**Setting the density of AgBr (rock salt) by pressure**

The goal is the pressure at which AgBr (rock salt) has a density of 6.820 g/cm³, to within 0.030 g/cm³. Each run uses r2SCAN in VASP. The choice of setting is limited to 0, 1.5, 3 and 6 GPa.

The first setting tried is 1.5 GPa. It yields 6.647 g/cm³. The result is too low, and pressure raises the density. So 6 GPa is the next setting. It yields 7.131 g/cm³. A straight line through the last two runs reaches the target near 3.1 GPa. The nearest available setting is 3 GPa, which gives 6.823 g/cm³. The target is 6.820 g/cm³, and this result lies within the tolerance. We stop here.